The task here is to find the pressure that brings the lattice parameter a of CaHfO3 (cubic perovskite) to 4.055 Å, with a tolerance of 0.004 Å. The answer comes from calculations with PBE using GPAW. Calculations are available only at the following settings: 0, 3, 6, 9 and 12 GPa.

A first run at 0 GPa yields 4.121 Å.

The value so far is too high. Since pressure usually shortens the lattice parameters, the next setting should lie on the side this indicates, so we try 6 GPa. It gives 4.075 Å.

A linear estimate from the last two runs puts the target at about 8.6 GPa. The nearest setting we can use is 9 GPa, and it gives 4.055 Å.

The search therefore ends after three runs, since the result is within the tolerance.